A search among crystals that contain hafnium for a given formation energy

Which of 13 crystals that contain hafnium has a formation energy of -2.0800 eV/atom, within 0.0900 eV/atom? To find out, we calculate the formation energy for one candidate after another with PBE in VASP. The mean atomic mass is already known for every candidate and is listed below.

```
candidate     structure  mean atomic mass (u)
Hf2MnGa2Si         Pbcm                 96.57
RbHf2AlS4O2        Cmmm                 62.97
HfNbV2O8             P2                 41.77
Tm2Hf2Mn4Si7     I4/mmm                 74.08
SrHfP6               Cm                 56.49
Hf4CN              P2/c                123.33
Hf2Ag              Cmmm                154.95
ScHf4N5            I4/m                 82.90
Hf3Co3Ni            R-3                110.14
La2ZrHfO7          Imma                 59.96
HfGe3O8            P2/m                 43.70
Hf4SN4O              Cm                 81.80
Hf2AsBrO2          P2_1                 90.63
```

Among crystals that contain hafnium, a higher mean atomic mass has mostly gone together with a higher formation energy in earlier results. We use this to choose the next candidate.

Starting with SrHfP6, the formation energy is -0.4280 eV/atom.

The target lies below this value. The next crystal should have a lower mean atomic mass, and HfNbV2O8, at 41.77 u, is chosen. Its result is -2.7120 eV/atom.

The linear estimate from the last two results is a mean atomic mass of about 45.84 u, so we take HfGe3O8, whose mean atomic mass of 43.70 u is nearest among those left. It gives -2.0525 eV/atom.

That matches the target of -2.0800 eV/atom closely enough, and this crystal is the one the search was after.